Selection of crystals that contain dysprosium by maximum atomic spin moment

The search seeks, among 16 crystals that contain dysprosium, one with a maximum atomic spin moment of 4.849 μB to within 0.010 μB, calculating each candidate in turn with PBE in VASP 6.6.1. Earlier calculations provide the mean nearest-neighbour distance for every candidate, as shown below.

\begin{tabular}{lrr}
\hline
candidate & structure & mean nearest-neighbour distance (Å) \\
\hline
DyPdBi & half-Heusler & 2.9336 \\
NaDyS2 & R-3m & 2.8012 \\
DyBi2BrO4 & P4/mmm & 2.4334 \\
Dy2TeO2 & I4/mmm & 2.5019 \\
DyBi & rock salt & 3.2013 \\
BaSrDyNbO6 & F-43m & 2.2237 \\
DyH3O3 & P6\_3/m & 1.1816 \\
LaDyRu6BC3 & P-6m2 & 2.2894 \\
DyBi & CsCl type & 3.4120 \\
DyBi2ClO4 & P4/mmm & 2.4172 \\
DyClO & P4/nmm & 2.5439 \\
DyFe2Ge2 & I4/mmm & 2.5006 \\
DyAlO3 & R-3c & 1.9795 \\
DyLuPt2Bi2 & P-4m2 & 2.9000 \\
DyBi2IO4 & P4/mmm & 2.4590 \\
LaDyRu6B4 & P6/mmm & 2.3347 \\
\hline
\end{tabular}

Candidates are selected according to a trend among crystals that contain dysprosium: earlier results show that a larger mean nearest-neighbour distance mostly goes with a smaller maximum atomic spin moment. The first candidate, DyBi (CsCl type), gives a maximum atomic spin moment of 4.465 μB. To raise the result, DyAlO3, with a smaller mean nearest-neighbour distance of 1.9795 Å, is calculated next: 4.825 μB. Since the value is too low, DyH3O3 follows, with its smaller mean nearest-neighbour distance of 1.1816 Å. The result is 4.853 μB. This meets the target of 4.849 μB within the tolerance, so the crystal is the one looked for.